## Worked solution: matching the volume per atom of Rh3Pb2S2 (R-3m) by choice of biaxial strain in the (0001) plane

Problem: at which biaxial strain in the (0001) plane does the volume per atom of Rh3Pb2S2 (R-3m) reach 18.280 Å³, within 0.040 Å³? I answer this with PET-OMAD-S calculations in UPET 0.3.1. Runs are only possible at -1.6, -0.8, 0, +0.8 and +1.6 %.

Starting at 0 %, I get 18.452 Å³. With the value too high, I use the fact that stretching a crystal usually gives it more volume and pick -1.6 % next. This gives 18.109 Å³. A straight line through the last two runs reaches the target at about -0.80 %. The nearest available setting is -0.8 %, which gives 18.276 Å³. The result lies within the tolerance, and I end the search.